Which share of Se replaced by Te gives NbSeS (single layer) the wanted mean nearest-neighbour distance

Here I determine the share of Se replaced by Te at which NbSeS (single layer) reaches a mean nearest-neighbour distance of 2.52 Å, within 0.01 Å, by calculation with PBEsol in the unnamed code. The settings available to me are 0, 33.3, 66.7 and 100 %, and nothing in between.

I start at 100 %, which gives 2.56 Å.

Starting from the extreme setting gave a value that is too high, so I move inward to 66.7 %. The result is 2.54 Å.

I draw a straight line through the last two results. It meets the target near 33 %, so I run at 33.3 %, the closest setting, and get 2.52 Å.

I am now within the tolerance of the target and stop after three runs.